Out of 11 crystals that contain aluminium, which has a density of 3.36 g/cm³, within 0.09 g/cm³? I computed candidates one after another with PBEsol+D3(BJ) in GPAW.

For all candidates the mean atomic mass is known already:

\begin{tabular}{lrr}
\hline
candidate & structure & mean atomic mass (u) \\
\hline
Al2GaB3P3N3 & P-62m & 24 \\
GaAlAs2 & P3m1 & 62 \\
AlBN2 & P-6m2 & 16 \\
Al2GaP2N & P3m1 & 33 \\
SrAl2GaSi & P-3m1 & 48 \\
AlGa3AsP3 & Cm & 50 \\
AlSb & wurtzite & 74 \\
AlSb & zinc blende & 74 \\
InAlSb2 & P-4m2 & 96 \\
AlAuTe2 & I-42d & 120 \\
Al2GaAsP2 & P3m1 & 43 \\
\hline
\end{tabular}

Earlier results for crystals that contain aluminium show that a higher mean atomic mass mostly goes with a higher density, which guides the choice here.

Al2GaB3P3N3 goes first and gives a density of 2.94 g/cm³. Fell short. Next, Al2GaP2N, whose mean atomic mass is higher at 33 u, gives 3.33 g/cm³. This crystal fits, so the search stops.